Picking one of the crystals of space group Fd-3m by its band gap

The task is to find, among 8 crystals of space group Fd-3m, a crystal with a band gap of 3.62 eV give or take 0.20 eV. We work through the candidates one by one, using r2SCAN in the unnamed plane-wave code.

For every candidate, the mean atomic mass is known in advance and listed below.

```
candidate,mean atomic mass (u)
Sb2O3,58.3
NiO2,30.2
CdIn2O4,58.0
ZnW,124.6
Si3N4,20.0
Ge,72.6
Ti2C,35.9
SiO2,20.0
```

We can use what earlier results tell us about crystals of space group Fd-3m. In these, the ones with a higher mean atomic mass mostly have a smaller band gap, and this steers the search.

1. The first candidate is SiO2, and its band gap comes out at 6.05 eV.
2. We are too high, which points to a crystal with a higher mean atomic mass. With 58.3 u, Sb2O3 fits, and it gives 3.67 eV.

That makes this crystal the one we wanted, and the search is done.